We seek the strain along [001] under uniaxial stress that brings the volume per atom of Si3Ge4Sn (Pmm2) to 23.57 Å³. The tolerance is 0.01 Å³. Calculations use PET-OMat-S in UPET. Calculations are available only at -1.5, -1, -0.5 and 0 %.

The first run, at 0 %, gives 23.67 Å³. So far the value is too high. The next setting is -0.5 %, chosen because stretching a crystal usually gives it more volume. It gives 23.60 Å³.

This moves toward the target but falls short. At -1.5 %, further on, the result is 23.51 Å³. A straight line through the last two runs reaches the target at about -0.83 %. The nearest available setting is -1 %. It gives 23.55 Å³. Between the neighbouring settings -1 % and -0.5 %, the result passes through the target of 23.57 Å³. Neither setting is within the tolerance. The nearest result is 23.55 Å³ at -1 %. By linear interpolation, the target would be reached at about -0.80 %.